Which of 15 films that contain zinc reaches an electron affinity of 3.319 eV, within 0.070 eV? We compute candidates one by one using r2SCAN in the unnamed plane-wave code. We take structures that were relaxed beforehand with PBEsol, not with the method of these calculations.

Below, the table gives each candidate with its band gap from earlier calculations.

\begin{tabular}{lrrr}
\hline
candidate & crystal structure & film & band gap (eV) \\
\hline
MgZn4Se4S(11-20) & R3m & 8.0 Å & 2.708 \\
Zn2Cd2TeS3(11-20) & P3m1 & 6.1 Å & 2.268 \\
MgZn2CdS4(11-20) & P3m1 & 5.9 Å & 3.043 \\
Zn2Sn2SO5(001) & – & 12 Å, S at the surface & 0.653 \\
ZnHgTeSe(11-20) & R3m & 6.5 Å & 1.315 \\
ZnBeGeSnP4(100) & I-4 & 13.5 Å & 0.219 \\
Mg9Zn4Sn2O15(100) & – & 13 Å, Sn at the surface & 0.943 \\
SrZn2Sb2(11-20) & P-3m1 & 9.0 Å & 1.001 \\
Zn3Hg2S5(11-20) & R3m & 7.8 Å & 1.827 \\
Zn3CdO4(11-20) & P3m1 & 4.9 Å & 1.675 \\
ScZn2Te3H(11-20) & P-6m2 & 9.7 Å & 0.745 \\
ScZnInO4(11-20) & R3m & 6.8 Å & 2.356 \\
ZnS(11-20) & R3m & 5.7 Å & 3.128 \\
ZnHgSeS(11-20) & R3m & 8.1 Å & 1.569 \\
Zn2CuGeO4(110) & – & 8 Å, Ge at the surface & 1.036 \\
\hline
\end{tabular}

Earlier results for films that contain zinc show that those with a larger band gap mostly have a smaller electron affinity. This guides the choice of candidates.

We start with Zn2CuGeO4(110) and get 4.571 eV. We need a lower value and turn to MgZn4Se4S(11-20), with a larger band gap of 2.708 eV. It returns 3.414 eV. Linear estimate: a band gap of about 2.845 eV. Nearest remaining candidate: MgZn2CdS4(11-20) (3.043 eV). Result: 3.292 eV. This crystal is the one the search looks for, so it stops here.